The task is to find, among 13 point defects in crystals that contain silicon, one with a maximum gap near the Fermi level of 3.527 eV, within 0.100 eV. Candidates are calculated one by one with PBE in VASP 6.6.1. The table lists the distance to the site's neighbours of each candidate from earlier calculations.

| candidate | crystal structure | defect | mean distance to neighbours (Å) |
|---|---|---|---|
| ZrSiC2 | P3m1 | V-doped, cell of 32 atoms | 2.01 |
| Al2SiO5 | Pnnm | Sn-doped, cell of 32 atoms | 2.13 |
| Si3GeO8 | Cmmm | Al-doped, cell of 24 atoms | 1.89 |
| Si | diamond | Ge-doped, cell of 54 atoms | 2.41 |
| La3Si2N3O4 | Immm | 12.5% F | 2.68 |
| RuSi | P2_13 | Ge-doped, cell of 32 atoms | 2.76 |
| SiC | wurtzite | As-doped, cell of 36 atoms | 2.24 |
| Si7Ge3 | R3m | Ga-doped, cell of 30 atoms | 2.43 |
| Si5PbC6 | P3m1 | Al-doped, cell of 36 atoms | 2.03 |
| BaSi6N8 | Imm2 | 12.5% C | 1.83 |
| SiSn3O8 | R-3 | N-doped, cell of 24 atoms | 2.05 |
| TiPtSi | half-Heusler | Ni-doped, cell of 24 atoms | 2.46 |
| SiSnC2 | R3m | Pb-doped, cell of 28 atoms | 2.31 |

The choice is guided by earlier results. For point defects in crystals that contain silicon, a larger distance to the site's neighbours mostly means a smaller maximum gap near the Fermi level.

1. The first candidate is La3Si2N3O4 with 12.5% F. Its maximum gap near the Fermi level comes out at 0.967 eV.
2. Since the result is too low, the next choice is Al-doped Si3GeO8, with a smaller distance to the site's neighbours of 1.89 Å. The calculation gives 3.548 eV.

Its result meets the target of 3.527 eV. This crystal is the answer.